Which of 13 crystals that contain germanium has a density of 2.82 g/cm³, to within 0.30 g/cm³? To answer this, the density is calculated for one candidate at a time, with PBE in GPAW 26.7.0.

The table below gives the mean atomic mass of each candidate, which is known in advance.

| candidate | mean atomic mass (u) |
|---|---|
| Ca3Si5Ge (R3) | 37 |
| Ge4Sn3Se7 (C2/m) | 86 |
| Fe5GeB2 (I4/mcm) | 47 |
| NbSi5Ge3C3 (P3m1) | 41 |
| Zr2GeSn (P3m1) | 93 |
| ZnGeO3 (R3c) | 37 |
| NaCdAu2Ge2 (Imm2) | 112 |
| Ta2PtWSi2Ge2 (Pm) | 118 |
| Ge5Te3SeS (Cm) | 86 |
| TiTaGe2 (P4mm) | 94 |
| TaWSi2Ge2 (P4mm) | 94 |
| Si9GeC2 (P3m1) | 29 |
| Si7Ge2C (Cm) | 35 |

Earlier results for crystals that contain germanium show that those with a higher mean atomic mass mostly have a higher density. This guides the choice of the next candidate.

Starting with Fe5GeB2, we obtain a density of 7.54 g/cm³. The result is above the target. We therefore move to a lower mean atomic mass and take Si7Ge2C (35 u), which gives 3.15 g/cm³. That is too high, so the next candidate is a crystal with a lower mean atomic mass: Si9GeC2, whose mean atomic mass is 29 u. It gives 2.75 g/cm³. The result fits the target, so this is the crystal in question. In all, three runs were made.